Exercise: which of 12 crystals of the CsCl type has an elastic constant C11 of 76.4 GPa, within 10.0 GPa? The elastic constant C11 is calculated with PBEsol in SIESTA 5.4.2, one candidate at a time.

From earlier calculations, the candidates have the following values of volume per atom.

```
candidate  volume per atom (Å³)
CsBr                     37.702
RuSi                     12.417
AlRh                     13.247
VMo                      14.101
LiPb                     21.887
ScRu                     15.934
MgAg                     17.833
CoGe                     12.054
YAu                      21.996
AlPd                     14.186
ZrRu                     16.943
KBr                      30.299
```

For crystals of the CsCl type, earlier results show that those with a larger volume per atom mostly have a lower elastic constant C11, so the choice follows volume per atom.

Candidate 1 is AlRh, which gives 313.6 GPa. The result is above the target, so we move to a larger volume per atom and take YAu, at 21.996 Å³. Result: 149.3 GPa. Since the value is too high, KBr follows, its volume per atom being larger at 30.299 Å³. It yields 47.4 GPa. After three runs, the search for 76.4 GPa stops without a match. The results and the search rule require a volume per atom between 21.996 Å³ and 30.299 Å³, and none of the remaining candidates lies in that interval. The nearest value found was 47.4 GPa, for KBr.